Out of 9 crystals that contain scandium, I wanted one whose bulk modulus came to 187 GPa within 5 GPa. I ran SevenNet-0 calculations in SevenNet, one candidate after another.

Earlier calculations had given the volume per atom for every candidate, listed below.

<table>
<tr><th>candidate</th><th>structure</th><th>volume per atom (Å³)</th></tr>
<tr><td>ScZn3InO6</td><td>R3m</td><td>12.9</td></tr>
<tr><td>Sc2InBiN4</td><td>P4/mmm</td><td>13.3</td></tr>
<tr><td>LuScTe2</td><td>R-3m</td><td>26.6</td></tr>
<tr><td>ScBiSb2Te4Se2</td><td>Pm</td><td>32.4</td></tr>
<tr><td>ScVGe4</td><td>F222</td><td>16.5</td></tr>
<tr><td>YScAlN3</td><td>P3m1</td><td>11.6</td></tr>
<tr><td>LaLuSc2O6</td><td>P-3m1</td><td>14.3</td></tr>
<tr><td>LaScTa2O8</td><td>Cm</td><td>13.9</td></tr>
<tr><td>Sc2Al2GeC2</td><td>R3m</td><td>16.3</td></tr>
</table>

I relied on a trend seen in earlier results for crystals that contain scandium: a larger volume per atom mostly came with a lower bulk modulus.

I started with Sc2Al2GeC2, which gave 105 GPa. Since the value was too low, I went for YScAlN3, with a smaller volume per atom of 11.6 Å³. It came out at 207 GPa. A straight line through the last two results put the target at a volume per atom of about 12.5 Å³. Of the crystals left, ScZn3InO6 came nearest (12.9 Å³), and it gave 138 GPa. No untried candidate had a volume per atom between 11.6 Å³ and 12.9 Å³, which is where the results and the search rule placed the crystal we were after. I closed the search at that point. The closest value came from YScAlN3, at 207 GPa.